The band gap of crystals with the zinc-blende structure and the search for a specified value

The task is to identify which of 11 crystals with the zinc-blende structure has a band gap of 0.5 eV, within 0.1 eV. The band gap is calculated with WC in SIESTA, one candidate at a time. For all candidates, the mean atomic mass is available in advance, as shown below.

```
candidate,mean atomic mass (u)
SiSn,73.4
SnC,65.4
AgI,117.4
GeC,42.3
ZnSe,72.2
HgTe,164.1
BeO,12.5
InSb,118.3
AlP,29.0
FeN,34.9
HgO,108.3
```

Earlier results for crystals with the zinc-blende structure show that those with a higher mean atomic mass mostly have a smaller band gap. This guides the choice of candidates.

The first candidate is BeO, with a calculated band gap of 6.7 eV.

This is too high, so a crystal with a higher mean atomic mass is taken next. The choice is HgTe, with a mean atomic mass of 164.1 u, and it gives 0.0 eV.

As the result falls short of the target, the next candidate should have a lower mean atomic mass. InSb, at 118.3 u, is chosen and yields 0.0 eV.

The value is below the target. A lower mean atomic mass is therefore sought, and HgO (108.3 u) is calculated next, giving 0.0 eV.

This is too low, so a crystal with a lower mean atomic mass is taken next. The choice is SiSn, with a mean atomic mass of 73.4 u, and it gives 0.5 eV.

This result matches the target within the tolerance, so the crystal is the one being looked for. The search required five runs.